**A search through crystals of space group Cm that contain phosphorus for a specific shear modulus**

We have 11 crystals of space group Cm that contain phosphorus and want the one whose shear modulus is 44 GPa, give or take 1 GPa. Each candidate is calculated separately with PBEsol in GPAW 26.7.0.

Earlier calculations give the following formation energies for the candidates:

| candidate | formation energy (eV/atom) |
|---|---|
| In4AsP3 | -0.21 |
| Al2InSbP2 | -0.31 |
| Al6AsP5 | -0.55 |
| Zn3Al3AsP2S3 | -0.68 |
| Al2InAsP2 | -0.42 |
| AlIn2Sb2P | -0.15 |
| Al2InBiP2 | -0.22 |
| Al6Sb3As2P | -0.25 |
| TaNbP4 | -0.79 |
| Al6As5P | -0.45 |
| Al4AsP3 | -0.54 |

A rule of thumb from earlier work on crystals of space group Cm that contain phosphorus: where the formation energy is higher, the shear modulus is mostly lower. This guides the choice here.

Starting with Al6Sb3As2P, the result is 34 GPa. We are below the target, so I chose Al2InSbP2, which has a lower formation energy (-0.31 eV/atom). The calculation gives 35 GPa. The result is below the target, so I moved to a crystal with a lower formation energy, namely Al2InAsP2 (-0.42 eV/atom). That gives 39 GPa. A linear estimate from the last two results suggests a formation energy of about -0.56 eV/atom. Among those left, Al6AsP5 is closest with -0.55 eV/atom. Its result is 44 GPa. So this crystal is the one, found after four runs.